### Strain normal to the plane of BaSn2PbO6 (Amm2) as a function of biaxial strain in the (001) plane

The aim is to set the biaxial strain in the (001) plane so that BaSn2PbO6 (Amm2) reaches a strain normal to the plane of −0.8 %, to within 0.1 %. Calculations with PET-OMat-S in UPET are used for this. Runs are only possible at -1, -0.5, +0.5 and +1 %.

At −1 %, the starting point, the value is 1.0 %. The result so far is too high. Physics gives a guide here: a crystal that is stretched in a plane usually gets thinner across it. Following it, we choose +0.5 % and obtain −0.4 %.

Fit a straight line to the last two points. It meets the target at about +0.93 %. So the next run is at +1 %, the nearest setting, and gives −0.8 %. That lies within the tolerance. The search is complete after three runs.